Crystals that contain lead screened for a given mean nearest-neighbour distance

The mean nearest-neighbour distance was to come to 2.14 Å, within 0.05 Å, for one of 10 crystals that contain lead. The candidates were calculated singly with HSE06 in VASP. For all candidates the mean atomic mass was known in advance:

| candidate | structure | mean atomic mass (u) |
|---|---|---|
| ZnPbTe2 | P-4m2 | 131.9 |
| SnPb5S6 | C2/m | 112.3 |
| Cs4Pb4I9Br3 | Pm | 137.1 |
| PbTiO3 | P4mm | 60.6 |
| ZrPb2O4 | I4/mmm | 81.4 |
| PbGeO3 | cubic perovskite | 65.6 |
| CsPbBr3 | Pnma | 116.0 |
| PbF2 | fluorite | 81.7 |
| ZnHg2PbS4 | R3m | 100.2 |
| CsPbBr3 | cubic perovskite | 116.0 |

The choice was guided by earlier results for crystals that contain lead, in which a higher mean atomic mass mostly went with a larger mean nearest-neighbour distance.

1. PbGeO3 came first and gave a mean nearest-neighbour distance of 2.08 Å.
2. The result was too low. Next came PbF2, with a higher mean atomic mass of 81.7 u, which gave 2.58 Å.
3. The result was too high. Next came ZrPb2O4, with a lower mean atomic mass of 81.4 u, which gave 2.16 Å.

Its result matched 2.14 Å within the tolerance, which made it the crystal looked for.